The task is to find, among 14 films that contain zinc, a crystal with a band gap of 3.021 eV, to within 0.100 eV, calculating one candidate at a time with PBEsol in GPAW 26.7.0.

The earlier calculations give us the mean nearest-neighbour distance of every candidate, as the table shows:

| candidate | crystal structure | film | mean nearest-neighbour distance (Å) |
|---|---|---|---|
| MgZnPI(11-20) | P3m1 | 8.5 Å | 2.40 |
| ZnSe(110) | zinc blende | 6.0 Å | 2.39 |
| ZnCu(10-10) | R-3m | 3.8 Å | 2.48 |
| Zr2ZnPd(110) | – | 10 Å, Pd at the surface | 2.81 |
| ZnGa2S4(101) | I-42m | 14.0 Å | 2.26 |
| V2ZnAl(110) | P4/mmm | 5.5 Å | 2.54 |
| Zn2BeSeS2(010) | Imm2 | 11.1 Å | 2.18 |
| Mg3Zn5Ge2O10(11-20) | – | 8 Å, Ge at the surface | 1.98 |
| CdZnS2(11-20) | P3m1 | 3.9 Å | 2.29 |
| ZnF2(110) | rutile | 10.0 Å | 1.99 |
| Ti2ZnSi(110) | Pmmm | 6.7 Å | 2.67 |
| Li4Zn3Cd(111) | – | 14 Å, Cd at the surface | 2.61 |
| MnZnCdTe3(010) | Imm2 | 6.6 Å | 2.65 |
| ZnAu2Pd3(11-20) | – | 8 Å, Zn at the surface | 2.63 |

So, going by earlier results for films that contain zinc, a larger mean nearest-neighbour distance mostly means a smaller band gap, and that is how the candidate is chosen.

We start with ZnAu2Pd3(11-20), and its band gap comes out as 0.000 eV. We're below the target, so we pick ZnF2(110), whose mean nearest-neighbour distance of 1.99 Å is smaller. That gives 2.982 eV. This is the one we wanted, and the search ends after two runs.